**Band gap of Al2InSb3 (P3m1) as a function of strain along [0001] under uniaxial stress**

At which strain along [0001] under uniaxial stress does the band gap of Al2InSb3 (P3m1) reach 0.62 eV, within 0.01 eV? Calculations with PBE+D3 in CP2K answer this. Runs are available only at -0.5, 0, +0.5 and +1 %.

Starting at +0.5 % gives a value of 0.54 eV. Too low, but the direction is not yet known, so the next run is at -0.5 %. It gives 0.62 eV. This meets the target of 0.62 eV within the tolerance, and the search stops after two runs.